This search asks which of 10 crystals that contain cadmium reaches an effective hole mass of 1.69 mₑ, within 0.06 mₑ. The effective hole mass is computed for a single candidate at each step, with r2SCAN in VASP.

Earlier work has given us the band gap for all candidates, shown in the following table.

| candidate | structure | band gap (eV) |
|---|---|---|
| Cd2AsP3 | C2 | 0.912 |
| Cd8Te3Se4S | P3m1 | 0.823 |
| ScAlCd4O7 | P6_3/mmc | 0.723 |
| TlCdI3 | Cmcm | 2.473 |
| ZnCdSiGeO6 | Pc | 2.938 |
| Zn2CdSe2S | P1 | 1.691 |
| Cd2Si2Sb3As | C2 | 0.543 |
| Zn3CdTeSe3 | R3m | 1.315 |
| MgZnCdO3 | P1 | 1.510 |
| ZnCd3HgTe4Se | C222 | 0.742 |

In earlier results for crystals that contain cadmium, band gap and effective hole mass mostly rise together: a larger band gap tends to mean a larger effective hole mass.

The search begins with TlCdI3, which gives 0.89 mₑ.

With the result below the target, the next choice is ZnCdSiGeO6, which has a larger band gap of 2.938 eV. Its result is 1.70 mₑ.

That meets the target of 1.69 mₑ, and this crystal is the one we were after.